Using SCAN in VASP, we look for the strain along [11-20] under uniaxial stress that brings the transverse strain of CaCN2 (R-3m) to 0.37 %, within 0.06 %. The answer has to come from a fixed set of settings, because runs are possible only at -2.4, -1.2, +1.2 and +2.4 %.

The first run, at +1.2 %, gives -0.31 %. The last value is too low, and a crystal that is stretched in one direction usually shrinks across it. So we step to -2.4 %, where the calculation returns 0.55 %.

We fit a straight line to the last two runs and read off about -1.6 %. The run at -1.2 %, nearest to that, gives 0.27 %. The target, 0.37 %, lies between the results for -2.4 % and -1.2 %, but neither is within the tolerance. The closest is -1.2 %, with 0.27 %. A straight line between the two results reaches the target at about -1.6 %.

The following table gathers each of these runs in the sequence we performed them.

\begin{tabular}{lr}
\hline
strain (\%) & transverse strain (\%) \\
\hline
1.2 & -0.31 \\
-2.4 & 0.55 \\
-1.2 & 0.27 \\
\hline
\end{tabular}